My aim is a crystal among 10 crystals of space group I4mm with a mean nearest-neighbour distance of 2.907 Å, give or take 0.030 Å. I run PBE calculations in the unnamed plane-wave code for one candidate after another. The mean atomic mass of each candidate is already known and is listed below.

| candidate | mean atomic mass (u) |
|---|---|
| LaGaNi2Si | 70.8 |
| La4BiSb | 147.7 |
| K2La2Zr3SnO12 | 47.0 |
| VSiGe | 50.6 |
| LaAl3Pd | 65.3 |
| YTaGa6 | 86.0 |
| ScGaInSb3 | 99.1 |
| TaSiGe | 93.9 |
| Ga4Bi3Sb | 128.4 |
| WSnO5 | 54.6 |

Earlier results for crystals of space group I4mm indicate that the mean nearest-neighbour distance tends to be larger when the mean atomic mass is higher, so I chose candidates with this in mind. The first calculation, for LaGaNi2Si, gives 2.509 Å. The value is below the target. I therefore chose ScGaInSb3, with its higher mean atomic mass of 99.1 u, and got 2.894 Å. This is the crystal I was looking for, so the search ends after two runs.